Among 10 crystals of two elements, we look for a minimum direct gap of 2.7 eV with a tolerance of 0.1 eV. The minimum direct gap of each candidate is calculated with PBE in CP2K 2026.2, one at a time. The crystal structures were relaxed beforehand with a different method, PBEsol.

The following table shows each candidate with its known mean atomic mass.

```
candidate    structure  mean atomic mass (u)
HgSe            P3_121                   140
Nb2O5             C2/c                    38
Al2O3             C2/m                    20
SiC7              P3m1                    14
CO2               Ima2                    15
TiO2              C2/m                    27
SnS2             Fd-3m                    61
SnC               P3m1                    65
GeSe2            I-42d                    77
GaN        zinc blende                    42
```

Among crystals of two elements, a higher mean atomic mass mostly goes with a smaller minimum direct gap, as earlier results show. We use this to choose among the candidates.

1. The first candidate is GeSe2. Its minimum direct gap comes out as 1.7 eV.
2. This is too low, so the next candidate should have a lower mean atomic mass. We take SnS2, whose mean atomic mass is 61 u. It gives 1.3 eV.
3. Here the rule of thumb fails. The result for SnS2 moved away from the target, so the mean atomic mass is not the whole story. We keep searching. To raise the result, we choose a lower mean atomic mass. The candidate Nb2O5 (38 u) gives 2.7 eV.

This result is within the tolerance, so this is the crystal being sought.